Among 13 sheets that contain sulfur, we look for one with a minimum direct gap of 1.87 eV, to within 0.04 eV. Each candidate is calculated in turn, with PBE+D3(BJ) in the unnamed code.

For reference, these are the mean nearest-neighbour distances of the candidates from earlier calculations.

\begin{tabular}{lrr}
\hline
candidate & form & mean nearest-neighbour distance (Å) \\
\hline
ZrHf2Se4S2 & single layer & 2.601 \\
Ga2SeS & single layer & 2.379 \\
Mo3Se5S & 3 layers & 2.483 \\
W2SeS3 & single layer & 2.429 \\
Sn4Se5S3 & 3 layers & 2.651 \\
BiSbS2I2 & single layer & 2.757 \\
Nb2SeS3Br4 & single layer & 2.430 \\
SnSeS & 4 layers & 2.642 \\
ZrSnS4 & single layer & 2.561 \\
ZrHf2Te2S4 & single layer & 2.617 \\
ZrHfS4 & 3 layers & 2.544 \\
Sn3Se2S4 & 2 layers & 2.609 \\
W2Se3S & 2 layers & 2.470 \\
\hline
\end{tabular}

The choice is guided by earlier results for sheets that contain sulfur, in which those with a larger mean nearest-neighbour distance mostly have a smaller minimum direct gap.

The first candidate, Mo3Se5S, comes out at 1.08 eV.

The value is too low. Going to a smaller mean nearest-neighbour distance, the next candidate is Ga2SeS at 2.379 Å, giving 2.32 eV.

The last two results, joined by a straight line, suggest a mean nearest-neighbour distance of about 2.417 Å. Nearest among the rest is W2SeS3 with 2.429 Å, and it comes out at 1.82 eV.

Let's close this search. Our rule and the runs so far tell us the right crystal should sit between 2.379 Å and 2.429 Å in mean nearest-neighbour distance. There is no remaining candidate in that interval. Of everything we computed, W2SeS3 came closest, with 1.82 eV.